# Target volume per atom for MnCuSb (I-4m2): search over biaxial strain in the (001) plane

The aim is to find the biaxial strain in the (001) plane at which the volume per atom of MnCuSb (I-4m2) reaches 19.433 Å³, within 0.040 Å³. This is determined by calculations with MACE-MPA-0 in MACE 0.3.16. Calculations are available only at the following settings: -2, -1, 0, +1 and +2 %.

A first calculation at 0 % gives 19.035 Å³. It is known that stretching a crystal usually gives it more volume. As the value was too low, the search moved to +2 %, and the result was 19.422 Å³. This is within the tolerance, and the search was stopped after two runs.